The task is to find, among 11 crystals of three elements, a crystal with a band gap of 1.2 eV, within 0.1 eV. Candidates are calculated one after another with PBEsol+D3(BJ) in GPAW. The calculations use structures that had previously been relaxed with PBEsol.

The mean atomic mass is already known for each candidate and is listed below.

```json
[
  {"candidate": "SrZn2P2", "structure": "P-3m1", "mean atomic mass (u)": 56},
  {"candidate": "LiBeP", "structure": "P4/nmm", "mean atomic mass (u)": 16},
  {"candidate": "Mg2HgSe3", "structure": "Imm2", "mean atomic mass (u)": 81},
  {"candidate": "Ca2CdN2", "structure": "I4/mmm", "mean atomic mass (u)": 44},
  {"candidate": "Si3SnO8", "structure": "P2/m", "mean atomic mass (u)": 28},
  {"candidate": "In3AsP2", "structure": "P3m1", "mean atomic mass (u)": 80},
  {"candidate": "LiNO2", "structure": "Imm2", "mean atomic mass (u)": 13},
  {"candidate": "Cd5CuO6", "structure": "P31m", "mean atomic mass (u)": 60},
  {"candidate": "Li4BrCl3", "structure": "C2/m", "mean atomic mass (u)": 27},
  {"candidate": "MgZnO2", "structure": "Cm", "mean atomic mass (u)": 30},
  {"candidate": "Al2GaN3", "structure": "P6_3mc", "mean atomic mass (u)": 28}
]
```

Since earlier results for crystals of three elements show that a higher mean atomic mass mostly comes with a smaller band gap, the candidates are chosen with this in mind.

The calculation for Li4BrCl3, the first candidate, yields 5.5 eV. This is too high, so a crystal with a higher mean atomic mass is chosen next: Mg2HgSe3, with a mean atomic mass of 81 u. It gives 1.2 eV. This agrees with the target of 1.2 eV within the tolerance, which identifies the crystal sought after two runs.